## Finding the right extinction coefficient at 589 nm among crystals of space group I-4

Which of 15 crystals of space group I-4 had an extinction coefficient at 589 nm of 0.690, within 0.060? The extinction coefficient at 589 nm was calculated for one candidate at a time with PBEsol in GPAW.

The table below shows the band gap for every candidate, taken from earlier calculations.

```json
[
  {"candidate": "GeSnO4", "band gap (eV)": 2.801},
  {"candidate": "MgBeGe2P4", "band gap (eV)": 1.068},
  {"candidate": "Cu2HgSnS4", "band gap (eV)": 0.000},
  {"candidate": "GeCO4", "band gap (eV)": 4.416},
  {"candidate": "Na2AlBS4", "band gap (eV)": 3.629},
  {"candidate": "TiGeO4", "band gap (eV)": 3.948},
  {"candidate": "MgCuAgSiSe4", "band gap (eV)": 0.650},
  {"candidate": "AlAg2BS4", "band gap (eV)": 2.000},
  {"candidate": "Mg2SiSnAs4", "band gap (eV)": 1.034},
  {"candidate": "Cu2HgSnTe4", "band gap (eV)": 0.000},
  {"candidate": "AlGaAu2Se4", "band gap (eV)": 0.000},
  {"candidate": "ZnCuAgSiSe4", "band gap (eV)": 0.252},
  {"candidate": "NaAlAgBS4", "band gap (eV)": 2.228},
  {"candidate": "CuAgHgSiSe4", "band gap (eV)": 0.000},
  {"candidate": "Sc2CuAgS4", "band gap (eV)": 1.288}
]
```

This rule held for crystals of space group I-4 in earlier results: those with a larger band gap mostly had a lower extinction coefficient at 589 nm. It shaped the order of the search. The calculation for MgBeGe2P4, the first candidate, gave 0.484. The value was too low, pointing to a smaller band gap. The next candidate, MgCuAgSiSe4 with 0.650 eV, gave 0.611. According to a linear estimate, the target corresponded to a band gap of about 0.390 eV. The best match left was ZnCuAgSiSe4, at 0.252 eV, giving 0.658. This was the crystal in question, since its value lay within the tolerance of the target.